# Tuning the lattice parameter b of YNbO4 (Cmmm) by pressure

I ask at which pressure the lattice parameter b of YNbO4 (Cmmm) reaches 7.031 Å, within 0.004 Å, and answer it with PBEsol calculations in VASP. I can only run calculations at the following settings: 0, 1.5, 3 and 4.5 GPa.

Beginning with 4.5 GPa, I get 7.004 Å. Because pressure usually shortens the lattice parameters, a value that is too low tells me which side to search. I choose 1.5 GPa and obtain 7.057 Å.

From the last two runs, a straight line points to about 3.0 GPa. At 3 GPa, the nearest available setting, the result is 7.030 Å. This run settles the question. The setting 3 GPa gives 7.030 Å.